## WMoSe4 (P-6m2): minimum direct gap as controlled by biaxial strain in the (0001) plane

Using rev-vdW-DF2 in VASP 6.6.1, the biaxial strain in the (0001) plane was adjusted from run to run to bring the minimum direct gap of WMoSe4 (P-6m2) to 1.366 eV, within 0.010 eV. The available settings are limited to -0.8, 0, +0.8 and +1.6 %.

The search begins at +0.8 %, which yields 1.209 eV.

Being too low, the first result leaves the direction open. A second run at +1.6 % returns 1.136 eV.

Drawing a straight line through the last two results puts the target near -0.92 %. At -0.8 %, the nearest setting available, the value is 1.368 eV.

That lies close enough to 1.366 eV, and the search stops after three runs.